I am looking for a crystal among 10 sheets that contain gallium whose band gap is 1.66 eV, give or take 0.05 eV. Each candidate is calculated separately with PBE+D3(BJ) in GPAW. For each candidate, the mean nearest-neighbour distance is known from earlier calculations:

```json
[
  {"candidate": "Ga3Se2S", "form": "single layer", "mean nearest-neighbour distance (Å)": 2.428},
  {"candidate": "GaIn3Te4", "form": "2 layers", "mean nearest-neighbour distance (Å)": 2.732},
  {"candidate": "YGaSe3", "form": "2 layers", "mean nearest-neighbour distance (Å)": 2.543},
  {"candidate": "Ga4Te2SeS", "form": "3 layers", "mean nearest-neighbour distance (Å)": 2.481},
  {"candidate": "Ga5InTe5Se", "form": "2 layers", "mean nearest-neighbour distance (Å)": 2.580},
  {"candidate": "GaInS2", "form": "turned 180°, S over S", "mean nearest-neighbour distance (Å)": 2.446},
  {"candidate": "Ga2Te2ICl", "form": "4 layers", "mean nearest-neighbour distance (Å)": 2.485},
  {"candidate": "Ga6TeSe5", "form": "single layer", "mean nearest-neighbour distance (Å)": 2.483},
  {"candidate": "LiGaCl4", "form": "single layer", "mean nearest-neighbour distance (Å)": 2.390},
  {"candidate": "GaSe", "form": "parallel, Se over Se", "mean nearest-neighbour distance (Å)": 2.468}
]
```

Earlier results for sheets that contain gallium show that those with a larger mean nearest-neighbour distance mostly have a smaller band gap. This relation guides the choice among the candidates. The first candidate is GaIn3Te4, with a band gap of 0.89 eV. Below the target, so next comes Ga5InTe5Se, whose mean nearest-neighbour distance is smaller at 2.580 Å. It gives 1.00 eV. That is too low, so the next candidate should have a smaller mean nearest-neighbour distance. I chose Ga2Te2ICl, whose mean nearest-neighbour distance is 2.485 Å. It gives 1.50 eV. A linear estimate from the last two results points to a mean nearest-neighbour distance near 2.455 Å. The closest remaining crystal is GaInS2, at 2.446 Å, which gives 1.63 eV. This is the crystal I was looking for, so the search ends here.